Search over share of Sc replaced by In for a chosen longitudinal speed of sound of ScN (rock salt)

Goal: a longitudinal speed of sound of 7.483 km/s for ScN (rock salt), within 0.200 km/s, by adjusting the share of Sc replaced by In. All runs use PBEsol in Quantum ESPRESSO 7.5. In this workflow I am limited to the settings 0, 25, 50, 75 and 100 %.

My first run is at 0 % and gives 9.976 km/s. Because the first run, at the end of the range, gave a value that was too high, I could only move in one direction. I chose 50 % and obtained 7.367 km/s. The search is complete after two runs, as the result falls within the tolerance. Exactly 7.483 km/s would lie at about 47.8 %, interpolated between the runs.